A screen of crystals of four elements for a chosen effective electron mass

The goal is an effective electron mass of 0.93 mₑ, within 0.03 mₑ, among 15 crystals of four elements. Each candidate is calculated in turn, using r2SCAN+rVV10 in VASP 6.6.1. All crystal structures used here come from an earlier relaxation with PBE.

Below, each candidate is listed with its band gap from earlier calculations.

```
candidate          band gap (eV)
Y6ScInN8 (C2/m)            0.922
KNa2SbI6 (P4/m)            0.416
ZnCd2Te2Se (P3m1)          0.824
HfSi2SnO8 (I-4m2)          3.199
Zr2TiSnS8 (C2/c)           0.318
Sr2ZrSnO6 (C2/m)           4.405
ScPb2BiO6 (Fm-3m)          2.250
AlGaInN3 (Cm)              1.526
Al2GaInO6 (Cm)             2.508
HfSi2SnO8 (P1)             3.843
ZrHfSnO6 (P3m1)            2.974
LaLuAl2O6 (I-42m)          4.321
KNa2SbCl6 (P4/m)           1.332
LaScSb2O6 (R3m)            3.665
Cs2SrPbF6 (Fm-3m)          5.308
```

Guiding the search is a trend seen earlier in crystals of four elements, whose members with a larger band gap mostly show a larger effective electron mass.

1. For LaLuAl2O6, the first candidate, the result is 0.69 mₑ.
2. With the result too low, we turn to Cs2SrPbF6, which has a larger band gap (5.308 eV). Result: 0.94 mₑ.

With this result, the crystal that was looked for is found after two runs.